For Ga2InN3 (R3) we set out to find the strain along [0001] under uniaxial stress at which its mean nearest-neighbour distance reaches 1.9843 Å, within 0.0006 Å, by calculation with r2SCAN in VASP. Only the settings -0.8, 0, +0.8 and +1.6 % were available for runs, and no values between them have been computed.

A first run at 0 % yielded 1.9797 Å. Since stretching a crystal usually moves its atoms apart, and the value found so far was too low, the search shifted to +0.8 %, where the result was 1.9827 Å. The last two runs, joined by a straight line, point to about +1.23 %. At +1.6 %, the nearest setting we could use, the calculation gave 1.9855 Å. With the neighbouring settings +0.8 % and +1.6 % bracketing the target of 1.9843 Å but neither result within the tolerance, the search concluded without success. Of the two, +1.6 % came nearest, at 1.9855 Å. Linear interpolation between them gives an estimate of about +1.26 %.